**Finding the strain along [010] under uniaxial stress that sets the volume per atom of Ni2Pt2Si3Ge (Pm)**

We seek the strain along [010] under uniaxial stress that brings the volume per atom of Ni2Pt2Si3Ge (Pm) to 14.208 Å³. The tolerance is 0.005 Å³. Calculations use MACE-MPA-0 in MACE. Calculations are available only at -1.6, -0.8, 0, +0.8 and +1.6 %.

The first run, at +1.6 %, gives 14.252 Å³. So far the value is too high. The next setting is +0.8 %, chosen because stretching a crystal usually gives it more volume. It gives 14.228 Å³. The last two runs suggest, by a straight line, about +0.13 %. The closest setting we can use is 0 %. It yields 14.205 Å³. It matches the target of 14.208 Å³ within the tolerance. No further runs are needed.